## How I picked one of the crystals that contain platinum for its bulk modulus

Which of 8 crystals that contain platinum has a bulk modulus of 215 GPa, within 7 GPa? I worked through them one at a time with PET-MAD-S 1.6 calculations in UPET.

From earlier calculations I already had the formation energy of each candidate:

| candidate | structure | formation energy (eV/atom) |
|---|---|---|
| Pt3Sn | Cu3Au type | −0.3885 |
| SrZrPt2Bi2 | R3m | −0.8935 |
| VPt2 | Immm | −0.5888 |
| Al2CuPt | P3m1 | −0.2846 |
| Al6Cu3Pt | Pm | −0.4312 |
| TaPtMo2 | P4_2/mmc | −0.2248 |
| PtSn3S8 | R-3m | −0.5144 |
| Cs2Pd2PtS4 | Fmmm | −0.9244 |

I chose the next candidate using a trend from earlier results: for crystals that contain platinum, a higher formation energy mostly means a higher bulk modulus. I started with Cs2Pd2PtS4, which gives 25 GPa. The value is too low, so Al2CuPt is tried next for its higher formation energy of −0.2846 eV/atom. It gives 124 GPa. To bring the value up, TaPtMo2 is chosen for its higher formation energy (−0.2248 eV/atom). Result: 215 GPa. This is the one, and the search ends here.